Our target is a substitution energy of -0.74 eV, with a tolerance of 0.10 eV, somewhere among 12 point defects in crystals that contain arsenic. We calculate the candidates one by one with r2SCAN+D3(BJ) in the unnamed plane-wave code.

For each candidate, the distance to the site's neighbours is already available from earlier calculations. The values are as follows.

\begin{tabular}{lrrr}
\hline
candidate & crystal structure & defect & mean distance to neighbours (Å) \\
\hline
InHgAsSe & R3m & Cd-doped, cell of 28 atoms & 2.616 \\
AsPO4 & Pnma & Ge-doped, cell of 48 atoms & 1.746 \\
GaAs & zinc blende & In-doped, cell of 54 atoms & 2.575 \\
Al4As3P & Amm2 & Hg-doped, cell of 64 atoms & 2.575 \\
SrCu4As2 & R-3m & Se-doped, cell of 28 atoms & 2.487 \\
Ga2AgAsSe2 & I-4m2 & Ge-doped, cell of 30 atoms & 2.509 \\
As2Te3 & C2/m & Al-doped, cell of 30 atoms & 2.701 \\
SbAs3Te6 & P2\_1/m & P-doped, cell of 40 atoms & 2.788 \\
ZnCdSi2As4 & I-4 & Hg-doped, cell of 64 atoms & 2.617 \\
GaB5As6 & Cm & Se-doped, cell of 36 atoms & 2.136 \\
Al3B2AsP4 & R3m & Si-doped, cell of 40 atoms & 2.231 \\
MgSnAsP & I2\_12\_12\_1 & In-doped, cell of 40 atoms & 2.610 \\
\hline
\end{tabular}

For point defects in crystals that contain arsenic, earlier results suggest that the substitution energy is mostly lower when the distance to the site's neighbours is larger. The choice of candidates follows this trend.

We start with In-doped GaAs, which gives 0.35 eV. Too high, so we choose a larger distance to the site's neighbours. The next candidate is Al-doped As2Te3 (2.701 Å), which gives -0.79 eV. This is the crystal the search was looking for.